For ZrWSnSe6 (P3m1), which pressure gives a lattice parameter a of 3.57 Å, within 0.01 Å? Each run is a rev-vdW-DF2 calculation in Quantum ESPRESSO 7.5. The set of possible settings is fixed. It consists of 0, 2, 4 and 6 GPa.

The first run is at 0 GPa. It gives 3.67 Å. Because pressure usually shortens the lattice parameters and the current value is too high, the next setting to try is 4 GPa. This yields 3.60 Å.

By a linear estimate the target lies near 5.7 GPa. The nearest setting available is 6 GPa. Result: 3.57 Å. That meets the tolerance, and the search stops after three runs.